At which biaxial strain in the (001) plane does LuYNi4Si4 (C2/m) have a density of 6.820 g/cm³? A deviation of up to 0.010 g/cm³ is accepted. The search uses SevenNet-l3i5 calculations run in SevenNet. The set of accessible settings is limited to -1.5, -0.75, 0, +0.75 and +1.5 %.

The first run is made at −0.75 %. It gives 6.934 g/cm³. The current value is too high. It is known that stretching a crystal usually lowers its density. The next setting is chosen on that basis. The run uses 0 %. It gives 6.875 g/cm³.

Drawing a straight line through the last two runs puts the target at about +0.70 %. The run is made at +0.75 %, as close as possible. It gives 6.817 g/cm³. The setting +0.75 % gives 6.817 g/cm³. The target is met after three runs.

Every run described above appears in the next table. The order matches the order of the calculations.

```
strain (%)  density (g/cm³)
−0.75                 6.934
0                     6.875
0.75                  6.817
```